### Selection of a crystal by net spin moment per atom from crystals that contain manganese

Which of 10 crystals that contain manganese had a net spin moment per atom of 0.717 μB, to within 0.040 μB, was determined by calculating one candidate at a time with LDA in CP2K 2026.2. Structural relaxation had been carried out earlier with a different method, PBEsol.

Before the search, the density of states near the Fermi level of each candidate was known from earlier calculations. The values were these.

| candidate | structure | DOS within 0.2 eV of the Fermi level (states/eV per atom) |
|---|---|---|
| MnTe | NiAs type | 0.3 |
| MnO2 | Pnnm | 0.3 |
| MnGaCu2Se4 | I-4 | 0.3 |
| MnAlCdCu | P4mm | 0.4 |
| MnGaCo2 | Heusler | 0.6 |
| MnFe2NiB2 | Fmm2 | 0.6 |
| YMnAl | P4/nmm | 0.9 |
| La2MnCrS6 | Fm-3m | 0.3 |
| MnNiP | P-62m | 0.6 |
| MnCrSb2 | Pnnm | 0.6 |

In earlier results for crystals that contain manganese, those with a higher density of states near the Fermi level had mostly shown a larger net spin moment per atom. The candidates were selected on this basis. First, MnGaCo2 was calculated, giving 1.036 μB. A result that high called for a lower density of states near the Fermi level. The next candidate, MnAlCdCu, with a density of states near the Fermi level of 0.4 states/eV per atom, gave 0.704 μB. This was the crystal that had been looked for, and the search ended.